### Which of the crystals of space group Fm-3m has the wanted net spin moment per atom?

Among 12 crystals of space group Fm-3m, we want one whose net spin moment per atom is 0.475 μB, within 0.040 μB. The net spin moment per atom comes from PBE calculations in GPAW 26.7.0, one crystal at a time. Before these calculations, the structures were relaxed with a different method, PBEsol. Here is the density of states near the Fermi level for each candidate, taken from earlier calculations.

| candidate | DOS within 0.2 eV of the Fermi level (states/eV per atom) |
|---|---|
| K2AgRuF6 | 0.762 |
| Ni3Pd | 1.512 |
| TaRuSn2O6 | 0.372 |
| Ba2CaOsO6 | 0.483 |
| Co3Pd | 1.030 |
| Ba2SrIrO6 | 0.279 |
| Sr2CdOsO6 | 0.396 |
| ZrFeF6 | 0.793 |
| Sr2CuSbO6 | 0.324 |
| HfRuSn2O6 | 0.292 |
| ReWPb2O6 | 0.384 |
| MnFePd6 | 0.765 |

Earlier results for crystals of space group Fm-3m show a pattern. Those with a higher density of states near the Fermi level mostly have a larger net spin moment per atom. This guides our choice.

We start with TaRuSn2O6. Its net spin moment per atom comes out as 0.073 μB. Too low. We move to a higher density of states near the Fermi level and choose K2AgRuF6, whose density of states near the Fermi level is 0.762 states/eV per atom. The result is 0.100 μB. This is too low. So we pick a crystal with a higher density of states near the Fermi level: Co3Pd, with 1.030 states/eV per atom. It gives 1.411 μB. A straight line through the last two results puts the target at a density of states near the Fermi level of about 0.839 states/eV per atom. Of the crystals left, ZrFeF6 comes nearest, with 0.793 states/eV per atom. It gives 0.500 μB. This is the crystal we were looking for.